Tuning the minimum direct gap of B6PN5 (Cm) by biaxial strain in the (010) plane

For B6PN5 (Cm), we need the biaxial strain in the (010) plane at which its minimum direct gap comes to 3.20 eV within 0.02 eV. We find it with HSE06@PBE runs in GPAW 26.7.0. Structural relaxation was done separately, with r2SCAN. Only the settings -2, -1, 0, +1 and +2 % are available for runs.

A first run at +2 % returns 2.88 eV. Because the first run already sat at one end of the range and came out too low, the search can only move to one side. With +1 %, the result is 3.01 eV. Linearly, the last two runs point to about -0.5 %. Running at 0 %, the nearest available, yields 3.12 eV. Drawing a straight line through the last two points puts the target near -0.7 %. We run the closest available setting, -1 %, and get 3.21 eV. Since this falls within the tolerance, no further run is needed.